The formation energy of 14 crystals that contain yttrium is calculated one by one with PBEsol in VASP 6.6.1 until one comes to -2.3805 eV/atom within 0.0900 eV/atom. The table lists the mean nearest-neighbour distance of every candidate, taken from earlier calculations.

| candidate | mean nearest-neighbour distance (Å) |
|---|---|
| YSe (rock salt) | 2.846 |
| BaY2MnO5 (Immm) | 2.203 |
| Y2AlP3 (P-6m2) | 2.709 |
| LaY3 (Cu3Au type) | 3.557 |
| BaYCrCuO5 (P4mm) | 2.048 |
| YAlGaInO6 (R3) | 1.988 |
| Y2ScTl9 (P-3m1) | 3.236 |
| RbKY2Cd2As4 (Cm) | 2.865 |
| YInN2 (P2_1/m) | 2.326 |
| YAuS2 (P3m1) | 2.554 |
| YGa3 (Cu3Au type) | 2.976 |
| YH2Cl (P6/mmm) | 2.299 |
| Y3In2Ag (P-3m1) | 3.141 |
| YInN2 (R-3m) | 2.373 |

The candidates are crystals that contain yttrium. Earlier results for crystals that contain yttrium indicate that a larger mean nearest-neighbour distance mostly comes with a higher formation energy, and this guides which candidate is tried. Starting with RbKY2Cd2As4, the calculated formation energy is -0.7005 eV/atom. The result exceeds the target. Next is YAlGaInO6, whose mean nearest-neighbour distance is smaller at 1.988 Å, and it gives -2.5747 eV/atom. Linear estimate: a mean nearest-neighbour distance of about 2.079 Å. The nearest remaining candidate, BaYCrCuO5 (2.048 Å), gives -2.3676 eV/atom. The value lies within the tolerance, so this crystal is the answer to the search.